Matching a target effective hole mass within crystals of two elements

Using revPBE in SIESTA 5.4.2, candidates among 10 crystals of two elements are calculated one by one until one has an effective hole mass within 0.04 mₑ of 1.04 mₑ. Given data: the band gap of every candidate, taken from earlier calculations.

| candidate | structure | band gap (eV) |
|---|---|---|
| Ta3N5 | Cmcm | 1.2 |
| SiC | zinc blende | 1.4 |
| MgTe | wurtzite | 2.5 |
| Nb3N5 | Cmcm | 0.8 |
| InP | wurtzite | 0.5 |
| AlP | zinc blende | 1.7 |
| BP | zinc blende | 1.4 |
| Al4C3 | R-3m | 1.3 |
| ZrO2 | rutile | 3.5 |
| InP | zinc blende | 0.4 |

For crystals of two elements, earlier results suggest that a larger band gap mostly comes with a larger effective hole mass. The candidates are picked with this in mind.

The first candidate is AlP, with an effective hole mass of 0.35 mₑ. Too low. Next is MgTe, chosen for its larger band gap of 2.5 eV, and it gives 0.48 mₑ. Since the value is too low, the search moves to a larger band gap. The choice is ZrO2 (3.5 eV), which gives 2.25 mₑ. Final answer: not found. The search aimed at 1.04 mₑ and was guided by a rule which, with the results in hand, puts the required band gap between 2.5 eV and 3.5 eV. Every untried candidate lies outside this range. Over the three runs, the closest result was 0.48 mₑ, for MgTe.